To determine the biaxial strain in the (100) plane that gives HfPtS4 (P2/m) a strain normal to the plane of -1.29 % (within 0.10 %), I performed calculations with PBE+D3(BJ) in VASP 6.6.1. Calculations are available only at the following settings: -1.5, -0.75, +0.75 and +1.5 %.

The first run, at -0.75 %, gives 0.65 %.

The search has so far produced a value that is too high. As a crystal that is stretched in a plane usually gets thinner across it, the setting to try next is +0.75 %. Its result is -0.64 %.

A linear estimate from the last two results places the target near +1.51 %. I therefore ran at +1.5 %, the closest setting available, which gives -1.32 %.

With this result inside the tolerance, no further runs are needed. The search took three runs.